Search over strain along [100] under uniaxial stress for a wanted transverse strain in Al5GaAs6 (Cm)

Runs with PET-OMAD-S in UPET are to find the strain along [100] under uniaxial stress at which the transverse strain of Al5GaAs6 (Cm) is 0.6 %, within 0.1 %. Settings other than -2, -1, +1 and +2 % cannot be run.

First run at −1 %: 0.3 %.

A crystal that is stretched in one direction usually shrinks across it. With the value too low, this points to −2 %, which gives 0.6 %. This is within tolerance, and the search ends after two runs.